# Which of the crystals that contain tin has the wanted maximum instantaneous d-shell moment?

Using PBEsol+DMFT in w2dynamics, we calculate the maximum instantaneous d-shell moment of 8 crystals that contain tin one at a time until one reaches 2.672 μB, within 0.080 μB. Before these calculations, we relax the crystal structures with PBEsol. The calculations assume a paramagnet at 600 K.

The next table collects the maximum lasting d-shell moment for each candidate, as found in earlier calculations.

```
candidate   structure  max. lasting moment of a d shell (μB)
MnAu2Sn       Heusler                                  3.793
FeSn           P6/mmm                                  1.365
InNi4Sn2Sb     I4/mmm                                  0.079
FeSnPb           Ima2                                  1.566
MnZn4Sn           R3m                                  3.291
Co2AuSn        P4/mmm                                  0.559
Mn3Ge2Sn       P6/mmm                                  1.815
AlFe2Sn       Heusler                                  0.364
```

Earlier results on crystals that contain tin point to a trend: where the maximum lasting d-shell moment is larger, the maximum instantaneous d-shell moment is mostly larger. This trend guides the choice.

We begin the search with InNi4Sn2Sb and obtain 0.944 μB. That is too low, so we turn to a crystal with a larger maximum lasting d-shell moment: MnZn4Sn, with 3.291 μB. It gives 3.447 μB. The value is too high. Next comes Mn3Ge2Sn, whose maximum lasting d-shell moment of 1.815 μB is smaller, and it gives 2.529 μB. The three runs do not produce a match. We expect the wanted crystal to have a maximum lasting d-shell moment between 1.815 μB and 3.291 μB, based on the results so far and the guiding rule, yet no untried candidate falls between these values. The closest result remains 2.529 μB, for Mn3Ge2Sn.